### The mean nearest-neighbour distance of ZnCu2GeSe4 (I-42m) as a function of biaxial strain in the (001) plane: locating a target value

For ZnCu2GeSe4 (I-42m), we look for the biaxial strain in the (001) plane that gives a mean nearest-neighbour distance of 2.384 Å, accepting a deviation of 0.001 Å. The runs are done with the unnamed code at the HISS level. The runs can only be carried out at the following settings: -2, -1, 0, +1 and +2 %.

We start at 0 % and obtain 2.395 Å. Known from physics: stretching a crystal usually moves its atoms apart. With the current value too high, the search moves to -1 % and obtains 2.389 Å. A straight line through the two latest points gives about -1.8 %. We run the nearest available setting, -2 %, and get 2.384 Å. The result is within the tolerance, which completes the search. In total we made three runs.